A search for a target mean nearest-neighbour distance of MgSn5O6 (P4mm) by adjusting the biaxial strain in the (001) plane

At which biaxial strain in the (001) plane does the mean nearest-neighbour distance of MgSn5O6 (P4mm) come to 2.181 Å, within 0.002 Å? This is answered with calculations using MACE-MPA-0+D3(BJ) in MACE. At settings other than -2, -1, 0, +1 and +2 %, no runs could be done.

The first run, at 0 %, gives 2.175 Å. Up to this point the value was too low. It is known that stretching a crystal usually moves its atoms apart, so the search moved to +2 % and obtained 2.196 Å. A straight line through the last two runs reaches the target at about +0.6 %. The nearest available setting is +1 %, which gives 2.186 Å. The neighbouring settings 0 % and +1 % gave results on either side of 2.181 Å, but neither came within the tolerance. The closer of the two was +1 %, with 2.186 Å. A straight line between the two results reaches 2.181 Å at about +0.5 %.